The question is which pressure brings the volume per atom of Cu2NF (P-4m2) to 10.81 Å³, with a tolerance of 0.08 Å³. It is answered with PBEsol calculations in VASP. Only the following settings can be computed: 0, 5, 10 and 15 GPa.

A first run at 0 GPa yields 11.45 Å³. The value so far is too high. Since pressure lowers the volume per atom, the next setting is 5 GPa, which gives 10.98 Å³. Since the last step fell short of the target, the next setting is 10 GPa. The result is 10.58 Å³. The results for 5 GPa and 10 GPa enclose 10.81 Å³, yet both fall outside the tolerance, and these two settings are neighbours. The best available result is therefore 10.98 Å³, from 5 GPa. On a straight line between the two, the target is reached at about 7.1 GPa.